Using MACE-MPA-0 in MACE, I look for the pressure at which the volume per atom of ScNbO4 (P-4m2) equals 10.429 Å³, within 0.040 Å³. I can only run the calculations at 0, 4, 8 and 16 GPa, so the answer must be picked from these settings.

I start at 0 GPa and get 10.883 Å³. The current result is too high. I use the fact that pressure lowers the volume per atom to choose the side, and run 8 GPa. The result is 10.410 Å³. The result lies within the tolerance, so I am done after two runs. If I interpolate between the runs, I expect exactly 10.429 Å³ at about 7.68 GPa.